Using the chgnet package with CHGNet 0.3.0, we searched for the biaxial strain in the (001) plane that brought the density of NbMoO5 (Amm2) to 4.50 g/cm³, within a tolerance of 0.01 g/cm³. Only the settings -2.25, -1.5, -0.75 and 0 % were available for the calculations.

A first calculation was performed at -0.75 % and yielded 4.54 g/cm³.

It is known that stretching a crystal usually lowers its density. As the current value was too high, 0 % was tried next and yielded 4.50 g/cm³.

With this value within the tolerance, the search ended.